At which pressure does the mean nearest-neighbour distance of Ni2SeO (P4/mmm) come to 2.268 Å, within 0.001 Å? I tried to answer this with PBEsol calculations in Quantum ESPRESSO 7.5. Only the following settings could be computed: 0, 2.5, 5 and 7.5 GPa.

I started at 2.5 GPa and got 2.259 Å. So far the value was too low. It is well established that pressure usually brings the atoms closer together, so the next setting to try was 0 GPa, and it gave 2.269 Å. Since this is within the tolerance, there was no need for another run. An interpolation between the runs suggests that exactly 2.268 Å is reached near 0.25 GPa.